The task is to find, among 12 crystals that contain indium, one with a band gap of 0.83 eV to within 0.08 eV. Candidates are calculated one by one with PBE in CP2K 2026.2. The following table gives the known mean atomic mass of every candidate.

```
candidate           mean atomic mass (u)
Al4GaInN6 (Pm)                     31.38
AlGaIn2N4 (Aem2)                   47.80
InAuTe2 (R3m)                     141.75
Al3In4As7 (C2)                     76.05
Li5In3O4 (C2/m)                    36.93
Sc2AlInN4 (P-4m2)                  35.97
Al2In5Sb7 (R3m)                   105.74
ScInCu2W4O16 (C2)                  53.26
In2AuPtGe2 (R-3m)                 127.83
AlIn3Sb4 (P-43m)                  107.31
Ba2YInTe5 (Cmc2_1)                124.04
LaIn3B4O12 (R32)                   35.93
```

The choice is guided by earlier results for crystals that contain indium, in which a higher mean atomic mass is mostly accompanied by a smaller band gap.

The first calculation, for LaIn3B4O12, yields 3.17 eV. With the result above the target, In2AuPtGe2 follows, having a mean atomic mass of 127.83 u, which is higher. Its result is 0.00 eV. The straight line through the two most recent results meets the target at a mean atomic mass of about 103.77 u. Nearest of the rest is Al2In5Sb7, at 105.74 u, with a result of 0.00 eV. With the result below the target, Al3In4As7 follows, having a mean atomic mass of 76.05 u, which is lower. Its result is 0.32 eV. The value lies below the target, so ScInCu2W4O16, whose mean atomic mass of 53.26 u is lower, is calculated next, giving 0.83 eV. That result is within the tolerance, and this crystal is therefore the one sought.